This section determines the biaxial strain in the (010) plane at which the density of Ni7PtSi6Ge2 (Pm) equals 7.67 g/cm³ to within 0.01 g/cm³, using PBEsol calculations in VASP 6.6.1. The set of settings at which runs are possible is limited to -1.2, 0, +1.2 and +2.4 %.

A first calculation at 0 % gives 7.60 g/cm³. The current value is too low. It is known that stretching a crystal usually lowers its density. The search therefore moves to -1.2 %, which yields 7.66 g/cm³. With this result inside the tolerance, the search ends.